Goal: find the strain along [0001] under uniaxial stress that brings the density of Al3GaO6 (R3) to 4.589 g/cm³, give or take 0.004 g/cm³. Method: MACE-MPA-0, code: MACE. Runs are possible only at -3, -2, -1 and 0 %.

Starting point: 0 %, which gives 4.535 g/cm³. The value so far is too low. Since stretching a crystal usually lowers its density, the next setting to try is -1 %, which gives 4.563 g/cm³. From the last two runs, a straight line predicts the target at roughly -1.9 %. The nearest setting on offer is -2 %. It yields 4.590 g/cm³. The result lies within the tolerance, and we stop the search at this point.